Matching a required minimum direct gap within a set of crystals that contain silicon

From 10 crystals that contain silicon, a crystal is to be identified whose minimum direct gap is 4.2 eV, within 0.2 eV. The minimum direct gap is obtained one candidate at a time from r2SCAN calculations in Quantum ESPRESSO. Prior to the calculations, each crystal structure had been relaxed with PBE.

The following table gives the mean atomic mass of all candidates, as known beforehand.

```json
[
  {"candidate": "ZrSiC2", "structure": "P6_3mc", "mean atomic mass (u)": 35.83},
  {"candidate": "Si3P4", "structure": "P6_3/m", "mean atomic mass (u)": 29.74},
  {"candidate": "SiO2", "structure": "Pna2_1", "mean atomic mass (u)": 20.03},
  {"candidate": "TiSiO4", "structure": "P-6m2", "mean atomic mass (u)": 23.32},
  {"candidate": "Si3N4", "structure": "P6_3/m", "mean atomic mass (u)": 20.04},
  {"candidate": "HfSiC2", "structure": "P6_3mc", "mean atomic mass (u)": 57.65},
  {"candidate": "MoSi2", "structure": "P6_222", "mean atomic mass (u)": 50.71},
  {"candidate": "TiPtSi", "structure": "half-Heusler", "mean atomic mass (u)": 90.34},
  {"candidate": "ZrSiO4", "structure": "I-4m2", "mean atomic mass (u)": 30.55},
  {"candidate": "SiO2", "structure": "C222_1", "mean atomic mass (u)": 20.03}
]
```

The choice is guided by earlier results for crystals that contain silicon: where the mean atomic mass is higher, the minimum direct gap mostly takes a smaller value.

The first crystal calculated is Si3N4, with a result of 5.1 eV.

Since the value is too high, a candidate with a higher mean atomic mass is chosen, namely Si3P4 (29.74 u). The calculation gives 0.2 eV.

The last two results, joined by a straight line, point to a mean atomic mass of about 21.82 u. The nearest candidate left is TiSiO4 (23.32 u), which gives 4.5 eV.

Since the required mean atomic mass should lie between 23.32 u and 29.74 u, as the results and the guiding rule indicate, and since no untried candidate has a mean atomic mass in that interval, the search closes without a result. The closest value found was TiSiO4's, 4.5 eV.